Among 12 films with (010) faces that contain sulfur, we want one whose surface energy comes to 0.382 J/m², within 0.030 J/m². The calculations use PBEsol in GPAW, one candidate at a time.

From earlier calculations we already know the mean nearest-neighbour distance of each candidate. Here they are:

| candidate | crystal structure | film | mean nearest-neighbour distance (Å) |
|---|---|---|---|
| Ge4TeSeS2(010) | Cm | 9.9 Å | 2.48 |
| AlGa2InS6(010) | Cm | 7.4 Å | 2.28 |
| AgBi2S3Br(010) | P2_1/m | 4.0 Å | 2.49 |
| ZrHfS4(010) | P2_1/c | 12.5 Å | 2.46 |
| TaNbCS(010) | Imm2 | 4.7 Å | 2.23 |
| TiMo2S4(010) | C2/m | 6.3 Å | 2.34 |
| Al3GaS6(010) | Cm | 7.2 Å | 2.24 |
| LiGaS2(010) | Pna2_1 | 3.9 Å | 2.24 |
| Zn2BeSeS2(010) | Imm2 | 16.7 Å | 2.19 |
| BaS2(010) | C2/c | 4.7 Å | 2.41 |
| Na2SO4(010) | Fddd | 12.2 Å | 1.73 |
| Ge2SeS(010) | Cm | 9.6 Å | 2.45 |

We can use a trend seen in earlier results for films with (010) faces that contain sulfur. Those with a larger mean nearest-neighbour distance mostly have a lower surface energy, which tells us where to look. We begin with TaNbCS(010), and the result is 2.656 J/m². The value is above the target. We move to a larger mean nearest-neighbour distance and pick AgBi2S3Br(010), with 2.49 Å, which gives 0.250 J/m². A straight line through the last two results puts the target at a mean nearest-neighbour distance of about 2.48 Å. Of the crystals left, Ge4TeSeS2(010) comes nearest, with 2.48 Å, and it gives 0.354 J/m². This crystal meets the target of 0.382 J/m², so no more candidates need to be checked. In total the search took three runs.